We determine the biaxial strain in the (001) plane at which the maximum atomic spin moment of NbFePb2O6 (P4/mmm) reaches 3.45 μB, within 0.01 μB, using PBE calculations in Quantum ESPRESSO. Calculations are available only at -2.4, -1.2, 0, +1.2 and +2.4 %.

Starting at +2.4 %, we obtain 3.61 μB.

The first run sat at the edge of the available settings and exceeded the target. The search therefore moved inward to 0 %, where the result was 3.45 μB. With this, the search for 3.45 μB is complete after two runs.